Problem: find the share of Hf replaced by Zr for which the shear modulus of HfC (rock salt) equals 174.0 GPa within a tolerance of 1.0 GPa. Calculations use SevenNet-l3i5 in SevenNet. Consider only 0, 25, 50, 75 and 100 %, since runs at any other setting are not possible here.

The run at 100 % returns 149.8 GPa. At the outermost setting the value is too low. The remaining candidates all lie on one side, and the next is 75 %. This run gives 155.5 GPa. The value moved toward the target but did not reach it, so we continue to 50 %. The result is 161.0 GPa.

The change was in the right direction but insufficient. Continuing to 25 % gives 167.3 GPa. The last step went the right way but not far enough. The next run is at 0 %, further on, and gives 173.3 GPa. This lies within the tolerance, and the search ends.